## Finding a crystal of the desired density among crystals that contain mercury

We looked for a crystal with a density of 9.8 g/cm³, within 0.1 g/cm³, among 11 crystals that contain mercury. Each candidate was calculated in turn with PBE+D3 in CP2K.

Already known for all candidates was the mean atomic mass, as shown in the following table.

```
candidate   structure  mean atomic mass (u)
Cd2HgTe2Se      I-4m2                   127
Ba2Ga2HgO6       R-3m                    65
HgTe         wurtzite                   164
Sr2InTlHg4       R-3m                   162
Hg3AsP          P-6m2                   142
HgCdSe2         P-4m2                   118
Hg4Te2SeS        Pmm2                   146
Ba2In2HgO6       R-3m                    73
Zn2Hg2SeS3         Pm                    88
Ba2Al2HgO6       R-3m                    57
CdHgO2           P3m1                    86
```

In choosing among the candidates, use was made of earlier results for crystals that contain mercury: those with a higher mean atomic mass had mostly shown a higher density.

Starting with Ba2In2HgO6, the calculation gave 6.0 g/cm³.

Since the result was too low, the search moved to Sr2InTlHg4, a crystal with a higher mean atomic mass of 162 u. Its value was 9.8 g/cm³.

It was thus the crystal that had been looked for, with a result matching the target of 9.8 g/cm³.